# Matching a target band gap among crystals that contain oxygen

The aim is to find, among 9 crystals that contain oxygen, one with a band gap of 1.32 eV, to within 0.10 eV. Candidates are calculated one after another with PBEsol, using SIESTA. The table below collects the formation energy for every candidate, as found in earlier calculations.

```
candidate            formation energy (eV/atom)
Li2NbBiO6 (R-3)                         -1.8951
MgZn6CdO8 (Imm2)                        -1.5979
MgZn3O4 (Cm)                            -1.8547
La4Y2O9 (R3)                            -3.6076
BaLi2Ta2O7 (I4/mmm)                     -2.9738
GaCd2AgO4 (Aem2)                        -1.1140
ZnNi3O4 (Pm-3m)                         -0.8317
TaPO5 (P4/nmm)                          -2.5886
VPb2SbO6 (Pmm2)                         -1.5683
```

The choice is guided by a trend seen earlier for crystals that contain oxygen. Those with a higher formation energy mostly show a smaller band gap. We start with MgZn6CdO8. Its band gap comes out as 0.98 eV. That is below the target, so the next candidate has a lower formation energy: MgZn3O4, at -1.8547 eV/atom. It gives 1.41 eV. That matches the target 1.32 eV within the tolerance, and the search ends after two runs.